Finding a chosen net spin moment per atom in one of the films that contain manganese

Search over 9 films that contain manganese. Target net spin moment per atom: 1.24 μB within 0.04 μB. Each candidate is a separate PBEsol calculation in FLEUR. Structures come from an earlier relaxation with LDA.

Table of densities of states near the Fermi level, one per candidate, from earlier calculations:

| candidate | crystal structure | film | DOS within 0.2 eV of the Fermi level (states/eV per atom) |
|---|---|---|---|
| MnFe2Ni(110) | P4/mmm | 3.4 Å | 1.4 |
| Mn5Ga3Sn2(110) | – | 9 Å, Sn at the surface | 0.5 |
| MnZn2Ni(110) | P4/mmm | 7.4 Å | 0.7 |
| MnZnSe2(001) | – | 10 Å, Zn at the surface | 0.4 |
| Mn5Al2Ga3(110) | – | 9 Å, Al at the surface | 0.6 |
| MnGa(110) | – | 9 Å, Ga at the surface | 0.7 |
| MnSe(001) | – | 10 Å, Mn at the surface | 0.8 |
| MnFeSe2(001) | – | 10 Å, Fe at the surface | 1.1 |
| Mn5Ga3Pt2(110) | – | 9 Å, Pt at the surface | 0.7 |

For films that contain manganese, earlier results link density of states near the Fermi level and net spin moment per atom. A higher density of states near the Fermi level mostly means a larger net spin moment per atom. The next candidate is chosen on that basis.

1. MnSe(001) is calculated first. It gives 2.04 μB.
2. The value is too high, so the search moves to a lower density of states near the Fermi level. MnZnSe2(001) has 0.4 states/eV per atom, and its result is 1.07 μB.
3. Linear estimate from the last two results: density of states near the Fermi level of about 0.5 states/eV per atom. Nearest remaining candidate: Mn5Ga3Sn2(110), 0.5 states/eV per atom. Result: 1.24 μB.

This is the crystal that was looked for. The search ends here.